I looked for the biaxial strain in the (11-20) plane that brings the band gap of ZnGeO3 (R-3) to 4.78 eV, within 0.02 eV, using RS-DDH in the unnamed code. The atomic positions and cells were relaxed with r2SCAN first, and the calculations here were run on those structures. Runs are limited to -1.5, 0, +1.5 and +3 %, and no other settings are available.

Starting at +1.5 %, the result is 4.94 eV.

That's too high, and from one run there's no telling which way to go, so the second run is at -1.5 %. It gives 5.27 eV.

A straight-line fit to the last two runs points to about +3.0 %. The nearest setting is +3 %, with a result of 4.78 eV.

That sits within the tolerance of the target, so no further runs are needed. Total: three runs.

For reference, this table lists every run from above in the order they were done.

```
strain (%)	band gap (eV)
1.5	4.94
-1.5	5.27
3	4.78
```